### Search among crystals that contain tellurium for a crystal with a specified effective electron mass

From 8 crystals that contain tellurium, a crystal with an effective electron mass of 0.137 mₑ, within 0.010 mₑ, was sought. Each candidate was calculated individually with r2SCAN+rVV10 in the unnamed code.

Earlier calculations had given the minimum direct gap of every candidate. These values are collected in the following table.

| candidate | minimum direct gap (eV) |
|---|---|
| Sn4TeSeS2 (Pm) | 0.950 |
| LaBiTe2O (P4/nmm) | 0.792 |
| BiSbTe3 (R3m) | 0.486 |
| PbBi2Te4 (R-3m) | 0.832 |
| LiBiTeO6 (Imma) | 0.897 |
| CrTeO6 (Pm) | 1.725 |
| Ca2AlAgTe4 (I-42m) | 2.212 |
| Cd5TeSe3S (Imm2) | 0.901 |

Earlier results for crystals that contain tellurium showed that those with a larger minimum direct gap mostly had a larger effective electron mass. This guided the choice of candidates.

A first calculation for BiSbTe3 yielded an effective electron mass of 0.118 mₑ. As the last result was too low, the search moved to a larger minimum direct gap and took LaBiTe2O (0.792 eV), giving 0.136 mₑ. This matched the target of 0.137 mₑ within the tolerance, so this crystal was the one being looked for.